The search covers 10 crystals that contain phosphorus and looks for a longitudinal speed of sound of 4.5 km/s, allowing 0.1 km/s. Candidates are calculated singly with PET-OMAD-S, using UPET 0.3.1. For all candidates the mean atomic mass is known in advance, as the following table shows.

```json
[
  {"candidate": "In3As2P", "structure": "Imm2", "mean atomic mass (u)": 87.55},
  {"candidate": "NiP2", "structure": "Pa-3", "mean atomic mass (u)": 40.21},
  {"candidate": "Ga4InAs2P3", "structure": "Cm", "mean atomic mass (u)": 63.65},
  {"candidate": "V2WP3", "structure": "P-62c", "mean atomic mass (u)": 63.11},
  {"candidate": "Cd2As3P", "structure": "C2", "mean atomic mass (u)": 80.09},
  {"candidate": "Ta4AsP3", "structure": "C2", "mean atomic mass (u)": 111.46},
  {"candidate": "SrCd2P2", "structure": "P-3m1", "mean atomic mass (u)": 74.88},
  {"candidate": "Nb2Cd3SbP3", "structure": "R3m", "mean atomic mass (u)": 81.97},
  {"candidate": "Al4AsP3", "structure": "I-42m", "mean atomic mass (u)": 34.47},
  {"candidate": "Nb2AsP", "structure": "Pmm2", "mean atomic mass (u)": 72.93}
]
```

The choice is guided by earlier results for crystals that contain phosphorus, where the longitudinal speed of sound is mostly lower when the mean atomic mass is higher.

The search starts with NiP2, and the calculation gives 7.4 km/s. This is too high, so the next candidate should have a higher mean atomic mass. The choice is Nb2Cd3SbP3, whose mean atomic mass is 81.97 u, and it gives 4.5 km/s. With this value the crystal meets the requirement, and no further candidates need to be calculated.